Search log for Ga5InAsP5 (P3m1): which strain along [0001] under uniaxial stress gives a volume per atom of 22.31 Å³, with a tolerance of 0.03 Å³? Each point is a PBE calculation in the unnamed plane-wave code. We can run at -1, 0, +1 and +2 %, with nothing in between.

Run 1, at 0 %, comes out at 22.23 Å³. Result too low at this point. It is known that stretching a crystal usually gives it more volume. Following that, +2 % was tried and gave 22.52 Å³. The target should fall at about +0.6 %, going by a straight line through the last two runs. +1 % is the nearest available choice and gives 22.37 Å³. No setting meets the tolerance. 0 % and +1 % are neighbours and bracket 22.31 Å³, yet both miss. The nearer one is +1 %, with 22.37 Å³. Linear interpolation puts the target at roughly +0.6 %.